The task is to find, among 12 crystals that contain oxygen, a crystal whose band gap is 7.758 eV to within 0.300 eV. The band gap is computed with r2SCAN in the unnamed plane-wave code, one crystal after another. Before the calculations, all structures were relaxed with a different method, r2SCAN+rVV10. Below is the mean atomic mass of each candidate, known before the search starts.

```
candidate   structure  mean atomic mass (u)
MgZnSn2O4        P4mm                 48.89
CO2              Pa-3                 14.67
SnO            Pmn2_1                 67.35
MgSn5O6          Pmm2                 59.49
NiO2        CdI2 type                 30.23
ZnSn3O4          P4mm                 60.69
CoMoTeO6     P2_12_12                 42.05
CO2              R-3c                 14.67
MoO3           P2_1/m                 35.99
Ge3Sn5O8         Imm2                 58.71
SeO2       P2_12_12_1                 36.99
HfNb2GeO8        Pmm2                 47.08
```

Previous results for crystals that contain oxygen indicate that the band gap is mostly smaller when the mean atomic mass is higher. That helps us choose among the candidates. We start with HfNb2GeO8 and obtain 0.000 eV. The result is below target, so CO2 (Pa-3), with a lower mean atomic mass of 14.67 u, is next. It gives 7.595 eV. We have found the crystal we were looking for, after two runs.